Finding the share of Hf replaced by In at which HfN (rock salt) has the lattice parameter c we want

Which share of Hf replaced by In brings the lattice parameter c of HfN (rock salt) to 4.53 Å? We accept anything within 0.01 Å. To find out, we run PET-OMat-S in UPET 0.3.1. The catch is that runs exist for 0, 33.3, 66.7 and 100 % and for nothing in between.

The first run is at 33.3 %. It gives 4.58 Å. We are above the target. To learn which way to move, we run at 100 %. The result is 4.71 Å. The last two runs define a straight line. That line reaches the target around 8 %. So we go to 0 %, which gives 4.53 Å. That result falls inside the tolerance. The search ends here, with three runs in total.